Screening of films with (0001) faces for a target surface energy

Among 12 films with (0001) faces, a crystal with a surface energy of 0.94 J/m², within 0.08 J/m², is sought. Candidates are calculated one after the other with r2SCAN in VASP.

The mean nearest-neighbour distance of each candidate, as known from earlier calculations, is listed in the following table.

| candidate | crystal structure | film | mean nearest-neighbour distance (Å) |
|---|---|---|---|
| Na3Sb(0001) | P6_3/mmc | 14.3 Å | 3.0935 |
| Ti(0001) | hcp | 11.6 Å | 2.7764 |
| In(0001) | hcp | 10.5 Å | 3.2409 |
| Ga2InAu2(0001) | P6_3/mmc | 6.4 Å | 2.6057 |
| Li(0001) | R-3m | 5.0 Å | 2.9263 |
| MgSiO3(0001) | R-3 | 13.7 Å | 1.8059 |
| NbSi2(0001) | P6_222 | 10.9 Å | 2.5756 |
| Ga(0001) | R-3m | 18.4 Å | 2.5842 |
| Cu(0001) | hcp | 10.3 Å | 2.5230 |
| SiO2(0001) | P3_221 | 7.3 Å | 1.5775 |
| Al(0001) | P6_3/mmc | 7.1 Å | 2.8081 |
| Sc2O3(0001) | P-3m1 | 5.5 Å | 2.1240 |

For films with (0001) faces, it is known from earlier results that a larger mean nearest-neighbour distance mostly goes with a lower surface energy. Candidates are chosen with this in mind.

1. A first calculation was made for Ga2InAu2(0001), giving 0.73 J/m².
2. Since the result was too low, Cu(0001) was chosen next for its smaller mean nearest-neighbour distance of 2.5230 Å. A value of 1.56 J/m² was obtained.
3. That is too high, so the next candidate should have a larger mean nearest-neighbour distance: Ga(0001), with a mean nearest-neighbour distance of 2.5842 Å. It gives 0.94 J/m².

This crystal is therefore taken to be the one sought, and the search is concluded after three runs.